Using LAK in VASP 6.6.1, we calculate the formation energy of 13 crystals of space group C2/m one after another until one reaches -0.720 eV/atom within 0.100 eV/atom. We list the known mean atomic mass of all candidates below.

<table>
<tr><th>candidate</th><th>mean atomic mass (u)</th></tr>
<tr><td>MoPb2O5</td><td>73.8</td></tr>
<tr><td>Zr2SiGeO8</td><td>34.3</td></tr>
<tr><td>SnPb3S4</td><td>108.6</td></tr>
<tr><td>TiNbRe2</td><td>128.3</td></tr>
<tr><td>WPb2O5</td><td>84.8</td></tr>
<tr><td>Hf2SiGeO8</td><td>48.8</td></tr>
<tr><td>Mg2As2O7</td><td>28.2</td></tr>
<tr><td>Ti2SiGeO8</td><td>27.0</td></tr>
<tr><td>Sc2Sn2O7</td><td>39.9</td></tr>
<tr><td>Pb2SO5</td><td>65.8</td></tr>
<tr><td>Zr2HfTiO8</td><td>44.7</td></tr>
<tr><td>Sc2Si2O7</td><td>23.5</td></tr>
<tr><td>SiGeSn2O8</td><td>38.8</td></tr>
</table>

For crystals of space group C2/m, earlier results link a higher mean atomic mass to a higher formation energy in most cases, which directs the search.

For TiNbRe2, the first candidate, we obtain a formation energy of -0.332 eV/atom.

To bring the value down, we select SnPb3S4, whose mean atomic mass of 108.6 u is lower, and obtain -0.687 eV/atom.

With this result, the search finds the crystal that matches the target of -0.720 eV/atom.